Using UPET with PET-OMat-S, we locate the biaxial strain in the (0001) plane at which K5AgSe3 (P-62m) reaches a mean nearest-neighbour distance of 3.0030 Å to within 0.0020 Å. The available settings are limited to -1.5, -0.75, 0, +0.75 and +1.5 %.

The first run, at 0 %, gives 3.0132 Å. So far the result is too high. From physics, stretching a crystal usually moves its atoms apart. This points to -0.75 %, and the run gives 3.0026 Å. This value is within the tolerance, which ends the search.